Our question: at what biaxial strain in the (001) plane does the density of Re2MoO9 (P4/mmm) reach 6.310 g/cm³, within 0.020 g/cm³? We answer it with PBE calculations in VASP. The answer must come from the settings we can actually run. Those are -1.2, 0, +1.2 and +2.4 %, and only those.

Run one, at +1.2 %, gives 6.039 g/cm³. So far the value is too low. Since stretching a crystal usually lowers its density, the search moves to 0 %. That run gives 6.173 g/cm³. A linear estimate from the last two runs puts the target near −1.2 %. We take the closest setting we have, −1.2 %. The result is 6.311 g/cm³. The result lies within the tolerance. The search is over after three runs.